This section describes a search for the biaxial strain in the (0001) plane that brings the density of NaMoO3 (R-3c) to 4.867 g/cm³, within a tolerance of 0.006 g/cm³. All runs used PBEsol in VASP. Runs could be performed only at -0.5, 0, +0.5 and +1 %.

The search begins at 0 %, with a result of 4.850 g/cm³. Our value is too low. We know that stretching a crystal usually lowers its density, so the next setting to try is -0.5 %, and it yields 4.880 g/cm³. No available setting meets the tolerance. The results for -0.5 % and 0 %, which are neighbours, bracket the target of 4.867 g/cm³, and of the two, -0.5 % comes closest with 4.880 g/cm³. Linear interpolation puts the target at about -0.28 %.